# Finding the biaxial strain in the (001) plane at which TaW3Si8 (Pmmm) has the mean nearest-neighbour distance we want

The goal is a mean nearest-neighbour distance of 2.611 Å for TaW3Si8 (Pmmm), within 0.001 Å. We look for the biaxial strain in the (001) plane that gives it. The runs use PBE in VASP. Nothing between the listed points is computed. The available settings are 0, +1, +2 and +3 %.

The search begins at +2 %, which gives 2.622 Å. We are above the target. To learn which way to move, we run at +3 %. The result is 2.611 Å. This meets the target 2.611 Å within the tolerance. No more runs are needed.